It was to be determined which of 13 crystals of space group R3m that contain selenium has a band gap of 2.307 eV within 0.060 eV. Candidates were calculated one after the other using VASP at the HSEsol level. Prior to these calculations, the structures were relaxed with r2SCAN. The following table lists the candidates together with their known mean atomic mass.

| candidate | mean atomic mass (u) |
|---|---|
| Ge4PbTe2Se3 | 99.0 |
| BiSbSe3 | 113.5 |
| Cd5Se2S3 | 81.6 |
| ZnHgTeSe | 118.1 |
| HgCdSe2 | 117.7 |
| Tl3AsSe3 | 132.1 |
| AlHgAsSe | 95.4 |
| ZnAlAsSe | 61.6 |
| AlCdAsSe | 73.3 |
| Cd2Hg3Se2S3 | 108.1 |
| Cd2SnPb2Se5 | 115.3 |
| GeSnTeSe | 99.5 |
| Hg5Se2S3 | 125.7 |

In earlier results for crystals of space group R3m that contain selenium, candidates with a higher mean atomic mass mostly showed a smaller band gap. The search is directed accordingly.

1. A first calculation for ZnHgTeSe gave 0.486 eV.
2. The value falls short of the target. Accordingly, ZnAlAsSe, whose mean atomic mass is lower at 61.6 u, was calculated next and yielded 2.292 eV.

This crystal is therefore the one that was sought, and the search is ended.